Tuning the distance to the site's neighbours of TlBAsP (R3m) through the share of As replaced by Ge

The aim is to find the share of As replaced by Ge at which the distance to the site's neighbours of TlBAsP (R3m) reaches 2.2839 Å, within 0.0040 Å. Calculations with r2SCAN in the unnamed plane-wave code are used to answer this. Only the settings 0, 7.69, 14.29 and 25 % were available for the runs.

A first calculation at 25 % returns 2.2079 Å. The opening run sat at one end of the available settings, and the value it produced was too low. The remaining candidates all lie on one side, so 7.69 % comes next. Its result is 2.2334 Å. The last step brought the value closer but not far enough, so 0 % is tried next, with a result of 2.2826 Å. That value is close enough to the target of 2.2839 Å, and no further runs are needed.